Target: net spin moment per atom of Ti2Ta2Co5Ni (P4mm) equal to 0.350 μB ± 0.005 μB, varying the strain along [001] under uniaxial stress. Method: PBEsol, run in GPAW. Only the settings -1, 0, +1 and +2 % can be computed.

A first calculation at −1 % returns 0.264 μB. An extreme setting was used first and gave a value below the target. The search is thus confined to the settings on the opposite side, of which +1 % is taken next. It yields 0.349 μB. The tolerance is met, and no further runs are needed. The search took two runs.